Runs with r2SCAN in VASP are used to find the strain along [010] under uniaxial stress at which GeSn (Imm2) reaches a density of 5.450 g/cm³. A deviation of up to 0.006 g/cm³ is accepted. Calculations can be done for -2, -1, 0, +1 and +2 % and for no other setting.

The first run, at 0 %, gives 5.509 g/cm³. The current value is too high. The next setting follows from physics, because stretching a crystal usually lowers its density. We choose +1 %. It yields 5.480 g/cm³. Drawing a straight line through the last two results gives about +2.0 %. The nearest setting we can use is +2 %. There the value is 5.452 g/cm³. This falls within the tolerance of the target value, 5.450 g/cm³. The search ends after three runs.